Here we search 9 crystals of space group C2/m for one whose effective hole mass comes to 0.37 mₑ within 0.08 mₑ. Calculations with SCAN in VASP 6.6.1 are run for one candidate at a time. Keep in mind that a different method, r2SCAN, was used to relax the crystal structures before these calculations were done. The table below lists the band gap for each candidate, taken from earlier calculations.

| candidate | band gap (eV) |
|---|---|
| TaGaO4 | 4.6 |
| AlB5O | 0.9 |
| ScAl4InN6 | 2.9 |
| Y2Sc2AlN5 | 0.7 |
| HfTi2SiO8 | 2.2 |
| Zr2HfSiO8 | 3.0 |
| HfSiGe2O8 | 3.0 |
| Ba4NbInO8 | 2.8 |
| HfSiSn2O8 | 3.1 |

Among crystals of space group C2/m, earlier results show that the effective hole mass is mostly larger when the band gap is larger. This guided which candidate we tried.

The first candidate is HfSiSn2O8, and its effective hole mass comes out as 1.69 mₑ.

The result is above the target. Following the rule of thumb, we turn to a smaller band gap and try AlB5O (0.9 eV), which gives 0.36 mₑ.

So this is the crystal that was sought, and the search ends at this point.